Which of 13 crystals that contain chlorine has a minimum direct gap of 4.4 eV, within 0.2 eV? The minimum direct gap is calculated with PBE in SIESTA, one candidate at a time.

Here is the formation energy for each candidate, taken from earlier calculations.

```
candidate   structure  formation energy (eV/atom)
Ag4Br3Cl        Pm-3m                      -0.468
Tl3Br2Cl        P-6m2                      -1.048
CsRbZrCl6       F-43m                      -2.230
Rb2HCl         P4/mbm                      -1.179
Li2AuCl3        P-3m1                      -1.243
InTl2AuCl6      P-3m1                      -1.032
LiCl        rock salt                      -1.971
CsAgCl2          Cmcm                      -1.486
K2CdHgCl6      P4/mmm                      -1.573
K2SnCl6         Fm-3m                      -1.713
BaClF          P4/nmm                      -3.512
Na5BrCl4       I4/mmm                      -1.890
Li2HCl         P4/mbm                      -0.961
```

For crystals that contain chlorine, earlier data suggest the formation energy and the minimum direct gap mostly move in opposite directions: a higher formation energy usually means a smaller minimum direct gap. This steers the search.

Candidate one is InTl2AuCl6, and it gives 2.2 eV.

Below target. Next is CsRbZrCl6, chosen for its lower formation energy (-2.230 eV/atom), and it gives 3.6 eV.

Too low, so the next pick has a lower formation energy. That is BaClF, at -3.512 eV/atom, and it comes out at 5.9 eV.

Result: no crystal found. The expected formation energy is somewhere between -3.512 eV/atom and -2.230 eV/atom, going by the data so far and the rule used to pick candidates. No untried candidate lies in that interval. For reference, the closest value came from CsRbZrCl6: 3.6 eV.